## A worked example: screening films that contain vanadium by surface energy

The task is to pick, from 9 films that contain vanadium, a crystal whose surface energy is 3.07 J/m², give or take 0.10 J/m². Each candidate is calculated in turn with PBEsol, using Quantum ESPRESSO 7.5. The following table gives one value per candidate: its mean nearest-neighbour distance, as found in earlier calculations.

```
candidate    crystal structure    film  mean nearest-neighbour distance (Å)
V2CdO6(010)               C2/m   5.3 Å                                1.748
NaVO3(001)                C2/c   5.5 Å                                1.795
ScVSi2(010)             Pmc2_1  10.1 Å                                2.467
VSi2(0001)              P6_222  10.6 Å                                2.467
V2C(010)                  Pbcn   8.5 Å                                1.958
VCrO4(110)                Cmcm   9.2 Å                                1.728
BiVO4(001)              I4_1/a  11.6 Å                                1.818
VGaS4(110)                Cmcm  16.9 Å                                2.158
VPt2(010)                 Immm   5.7 Å                                2.638
```

Earlier results for films that contain vanadium show that those with a larger mean nearest-neighbour distance mostly have a higher surface energy as well. We can use this to guide our choice among the candidates.

We begin the search with VSi2(0001). The result is 2.43 J/m². Since the value is too low, a crystal with a larger mean nearest-neighbour distance is chosen next. This is VPt2(010), with 2.638 Å, and it gives 3.08 J/m². We can stop here: this crystal meets the target of 3.07 J/m².